This page tracks a search among 11 crystals that contain sulfur. The goal is a maximum zone-centre phonon frequency without LO shift of 582 cm⁻¹, give or take 20 cm⁻¹. Candidates are calculated one by one with MACE-MPA-0 in MACE. Earlier calculations give the volume per atom of each candidate. The table below lists them.

| candidate | volume per atom (Å³) |
|---|---|
| EuZrSO2 (P4/mmm) | 18.02 |
| Mg3Cd3SeS5 (P3m1) | 25.43 |
| Zn2Hg2PbS5 (Imm2) | 25.07 |
| Ni3SO6 (R3) | 9.38 |
| Li2ScAsS4 (C2/m) | 18.13 |
| CdHg2Se2S (Imm2) | 29.43 |
| Y2NiSiS6 (P4/mmm) | 18.98 |
| Zr2HfGeS8 (P-4m2) | 20.61 |
| CuSO4 (F-43m) | 20.42 |
| Cd2Pb3SeS4 (R3m) | 24.96 |
| BaSiSO6 (F-43m) | 11.10 |

Earlier results for crystals that contain sulfur show a trend. Those with a larger volume per atom mostly have a lower maximum zone-centre phonon frequency without LO shift. We use this to guide the choice.

For Ni3SO6, the first candidate, we get 717 cm⁻¹.

This is too high. So we pick a crystal with a larger volume per atom: BaSiSO6, at 11.10 Å³. It gives 580 cm⁻¹.

The result is close enough to the target. So this crystal is the one we wanted.